Searching crystals of the WC type for a given phonon-limited resistivity at 300 K

Using the unnamed code with PBEsol, the phonon-limited resistivity at 300 K is calculated for one of 9 crystals of the WC type after another, until one comes within 0.50 μΩ cm of 8.38 μΩ cm.

The Drude plasma energy of each candidate comes from earlier calculations and is collected in the following table.

```json
[
  {"candidate": "RhRu", "Drude plasma energy (eV)": 7.64},
  {"candidate": "AlRu", "Drude plasma energy (eV)": 7.24},
  {"candidate": "GaAg", "Drude plasma energy (eV)": 7.69},
  {"candidate": "VS", "Drude plasma energy (eV)": 4.73},
  {"candidate": "IrRu", "Drude plasma energy (eV)": 8.12},
  {"candidate": "YTe", "Drude plasma energy (eV)": 3.63},
  {"candidate": "CuIr", "Drude plasma energy (eV)": 6.02},
  {"candidate": "MoGe", "Drude plasma energy (eV)": 3.48},
  {"candidate": "AlCu", "Drude plasma energy (eV)": 6.20}
]
```

Earlier results for crystals of the WC type show that those with a higher Drude plasma energy mostly have a lower phonon-limited resistivity at 300 K, which helps guide the choice. The first candidate is YTe, and its phonon-limited resistivity at 300 K comes out as 55.91 μΩ cm. Too high. Moving to a higher Drude plasma energy, the next choice is GaAg (7.69 eV), which yields 9.66 μΩ cm. That is above the target. Next comes IrRu, with a higher Drude plasma energy of 8.12 eV, and it gives 8.04 μΩ cm. That matches 8.38 μΩ cm within the tolerance, so this crystal is the one sought, found after three runs.